Crystals of space group Immm: matching a target maximum zone-centre phonon frequency without LO shift

Among 13 crystals of space group Immm, one with a maximum zone-centre phonon frequency without LO shift of 287.4 cm⁻¹ is sought. The tolerance is 20.0 cm⁻¹. Candidates are calculated one after the other with PET-OMat-S in UPET. Each candidate already has a calculated bulk modulus. The values are as follows.

```
candidate,bulk modulus (GPa)
Mg2ZnTeSe2,55.3
Li4AgCl5,32.8
Y2Se3,41.3
TaNbSi2,165.2
HfNb2CN2,263.5
Ni2W3,241.5
HfV3O8,217.4
TiNb2C3,278.0
Sc3In2N5,178.6
Sr3Ni2O5,91.2
Ga4W,108.4
ZnCd2TeSe2,55.5
Ti2VCN2,274.3
```

The candidates are crystals of space group Immm. For such crystals of space group Immm, earlier results link a higher bulk modulus with a higher maximum zone-centre phonon frequency without LO shift in most cases. The choice relies on this link.

1. A first calculation for Ti2VCN2 gives 679.6 cm⁻¹.
2. This lies above the target. The search moves to a lower bulk modulus. The candidate is Ga4W (108.4 GPa), and it gives 299.1 cm⁻¹.

This crystal is the one sought. The search ends.